**ZnSe (zinc blende): finding the biaxial strain in the (001) plane that gives the wanted band gap**

We want the band gap of ZnSe (zinc blende) to be 2.98 eV, give or take 0.01 eV. The setting we change is the biaxial strain in the (001) plane. Each run is a PBE0@PBE calculation in GPAW. We did not relax the structures with the same method. That step was done with PBEsol. The calculations can be done at 0, +0.75, +1.5 and +2.25 %. No other settings are available.

Our first setting is 0 %. It gives 3.13 eV. The first run sat at one end of the settings, and the value was too high. There is nowhere to go but the other way. So the next run uses +1.5 %, which gives 2.99 eV. The search ends here, after two runs, since this result meets the target within the tolerance.